Ba2SrO3 (Cmcm): the pressure at which a target lattice parameter b is reached

This page records a search for the pressure that gives Ba2SrO3 (Cmcm) a lattice parameter b of 6.36 Å, within 0.01 Å. All runs were made with TM in VASP. The runs are restricted to 0, 1.5, 3, 4.5 and 6 GPa.

The first run is made at 0 GPa, and 6.38 Å is obtained. It is known that pressure usually shortens the lattice parameters. With the current value too high, the search was therefore moved to 3 GPa, which gave 6.29 Å. With the target between the values at 0 GPa and 3 GPa, 1.5 GPa is chosen. This yields 6.33 Å. The search ends without a setting inside the tolerance. Of the two neighbouring settings 0 GPa and 1.5 GPa, whose results enclose the target of 6.36 Å, the closer one is 0 GPa, at 6.38 Å. Linear interpolation between them places 6.36 Å at about 0.6 GPa.